We search for the pressure that brings the minimum direct gap of PtSn2Se2S4 (P3m1) to 1.43 eV within 0.01 eV, using r2SCAN in GPAW. A relaxation with PBE+D3(BJ) precedes these calculations and fixes the structures. Runs are available at 0, 1, 2 and 3 GPa and at no other setting.

The search begins at 0 GPa, which gives 1.52 eV.

With the first run at an end setting already too high, the search continues in the one direction left open. It tries 1 GPa and obtains 1.43 eV. The result lies within the tolerance, which ends the search after two runs.